Picking from point defects in crystals that contain indium by defect formation energy

I look for a defect formation energy of 3.34 eV, within 0.20 eV, among 13 point defects in crystals that contain indium. The calculations are done with MACE-MPA-0+D3(BJ) in MACE, one crystal at a time.

For each candidate the outward shift of the neighbours is already available from earlier calculations. I list them here.

| candidate | crystal structure | defect | mean outward shift of neighbours (Å) |
|---|---|---|---|
| AlInO3 | R3c | Al vacancy, cell of 39 atoms | 0.144 |
| Y2InN3 | P-3m1 | Y-on-In antisite, cell of 24 atoms | 0.018 |
| Al3InN4 | P-43m | N vacancy, cell of 31 atoms | -0.030 |
| Al2GaInSb4 | Pmm2 | Sb vacancy (next to 2 Al and 2 In), cell of 31 atoms | -0.631 |
| Li2AlInS4 | I-4 | Li vacancy (site 2 of 2), cell of 31 atoms | -0.094 |
| GaInP2 | Cm | Ga vacancy (site 1 of 3), cell of 35 atoms | -0.108 |
| InS | P-6m2 | S-on-In antisite (site 1 of 2), cell of 32 atoms | 0.021 |
| In2O3 | Ia-3 | In vacancy (site 2 of 2), cell of 39 atoms | 0.213 |
| Al2In3AsP4 | R3m | Al vacancy (site 1 of 2), cell of 29 atoms | -0.595 |
| AlInSbP | R3m | In vacancy, cell of 27 atoms | -0.219 |
| InCuO2 | P6_3/mmc | In vacancy, cell of 31 atoms | 0.151 |
| Ga2In2TeSe3 | P3m1 | In-on-Te antisite, cell of 32 atoms | -0.284 |
| AlGa2In2As5 | Cm | Al-on-Ga antisite (site 2 of 2), cell of 30 atoms | -0.016 |

Within point defects in crystals that contain indium, earlier results point to a trend: the outward shift of the neighbours and the defect formation energy mostly increase together. I choose the next candidate with this in mind. To begin, I calculate the Ga vacancy in GaInP2 and obtain a defect formation energy of 2.80 eV. The value falls short, so I look for a larger outward shift of the neighbours and pick the Li vacancy in Li2AlInS4, at -0.094 Å. Its result is 3.28 eV. The Li vacancy in Li2AlInS4 meets the target of 3.34 eV with 3.28 eV, after two runs.